Cu2IrReN6 (R-3): setting the lattice parameter a by changing the pressure

At which pressure does the lattice parameter a of Cu2IrReN6 (R-3) reach 4.9979 Å, within 0.0030 Å? Calculations with LDA in SIESTA 5.4.2 answer this. Only the values 0, 4, 8, 12 and 16 GPa can be sampled in the calculations.

At 0 GPa, the first run gives 5.0487 Å. The value is too high at this point. We moved to 8 GPa, since pressure usually shortens the lattice parameters. The new value is 5.0144 Å.

A straight line through the last two runs reaches the target at about 11.8 GPa. The nearest available setting is 12 GPa, which gives 4.9993 Å. The result is within the tolerance, so the search stops. In total we made three runs.